For CdHg3Te3S (Pmm2), the aim is to find the share of Hg replaced by Mg at which the volume per atom becomes 33.79 Å³, within 0.10 Å³. This was done with MACE-MPA-0, using MACE 0.3.16. I should say that runs are possible at 0, 33.3, 66.7 and 100 % and at nothing in between.

The first setting tried was 0 %, and it gave 34.38 Å³.

The first run was at one end of the available settings, and its result came out too high. That leaves only the settings on one side, so the next run used 66.7 %, which gives 33.14 Å³.

A straight line through the last two runs reaches the target at about 32 %. The nearest setting available is 33.3 %, which gave 33.74 Å³.

This result is close enough to 33.79 Å³, so no further runs are needed. The search took three runs in total.

The runs described so far are listed below in the order they were made.

| share replaced (%) | volume per atom (Å³) |
|---|---|
| 0 | 34.38 |
| 66.7 | 33.14 |
| 33.3 | 33.74 |